# Tuning the uniaxial stress of HfNi2Si2 (I4/mmm) by strain along [001] under uniaxial stress

Aim: to find the strain along [001] under uniaxial stress at which the uniaxial stress of HfNi2Si2 (I4/mmm) reaches −3.3 GPa, within 0.3 GPa. Method: RPBE calculations in SIESTA. Calculations can be carried out at the following settings only: -2, -1, +1 and +2 %.

At +1 % the first result is 1.6 GPa.

The current result is too high. It is known that more stretching needs more tensile stress, so the search moves to −2 %, where the value is −3.3 GPa. This is within the tolerance, and the search ends.